Which of the crystals that contain silicon has the wanted minimum direct gap

There are 15 crystals that contain silicon to choose from. We want one whose minimum direct gap is 3.8 eV, within 0.2 eV, and we calculate one candidate at a time with r2SCAN in VASP. The crystal structures were relaxed beforehand with PBE, a different method from the one used for these values. We start from what is known. The following table lists the mean atomic mass of each candidate.

| candidate | mean atomic mass (u) |
|---|---|
| Si5Ge7 (P3m1) | 54.07 |
| SrSi2PbO6 (P4/mmm) | 44.70 |
| HfSiGe2O8 (P-1) | 39.99 |
| Hf5SiN8 (I-4) | 73.76 |
| ZrSiC2 (P3m1) | 35.83 |
| Si4Ge (R3m) | 36.99 |
| ZrSiO4 (F222) | 30.55 |
| SnSiO4 (P2) | 35.13 |
| BaSrCaMgSi2O8 (P3m1) | 33.82 |
| HfSiO4 (F-43m) | 45.10 |
| Si4PbC5 (P3m1) | 37.96 |
| Y2Si2O7 (C2/m) | 31.45 |
| Zr3SiGe2O12 (P2) | 35.50 |
| Li2Si2O5 (Ccc2) | 16.67 |
| ZrHfSi2O8 (C222) | 37.82 |

Earlier results for crystals that contain silicon show that those with a higher mean atomic mass mostly have a smaller minimum direct gap. We use this to guide the choice.

The first candidate is Zr3SiGe2O12, which gives 5.1 eV.

The value is above the target. We therefore choose SrSi2PbO6, which has a higher mean atomic mass of 44.70 u, and obtain 3.9 eV.

This crystal meets the target of 3.8 eV. The search took two runs.